A search for a wanted ionisation energy among films that contain silicon

We search 10 films that contain silicon for one with an ionisation energy of 4.7 eV. A deviation of up to 0.1 eV is accepted. Each candidate is calculated in turn with LDA in VASP. The structures used here were not relaxed with the same method. Their relaxation had been done with r2SCAN. Earlier calculations give the band gap of each candidate. The table lists them.

| candidate | crystal structure | film | band gap (eV) |
|---|---|---|---|
| SiO2(110) | rutile | 8.9 Å | 3.592 |
| GeSiC2(100) | P-4m2 | 4.7 Å, H-capped | 2.626 |
| SnSiO4(110) | C222_1 | 15.4 Å | 2.564 |
| SrGaSiH(11-20) | P3m1 | 4.2 Å | 0.629 |
| Si3Ge2C(11-20) | P3m1 | 3.6 Å | 0.610 |
| SiC(11-20) | wurtzite | 9.2 Å, H-capped | 2.696 |
| ThSiO4(100) | I4_1/amd | 10.7 Å | 4.265 |
| Si3Ge4C(11-20) | P3m1 | 3.7 Å | 0.695 |
| SiGe(010) | Cm | 7.9 Å, H-capped | 1.058 |
| SiGe2(101) | I4_1/amd | 11.6 Å, H-capped | 0.892 |

We use a rule from earlier results for films that contain silicon. In these crystals, the ionisation energy mostly rises with the band gap. So a larger band gap points to a higher ionisation energy.

1. We start with SrGaSiH(11-20). The calculation gives 4.0 eV.
2. This is below the target. A larger band gap should help. SiGe(010) has a band gap of 1.058 eV, and its result is 4.7 eV.

The value meets the target of 4.7 eV. The search ends with this crystal.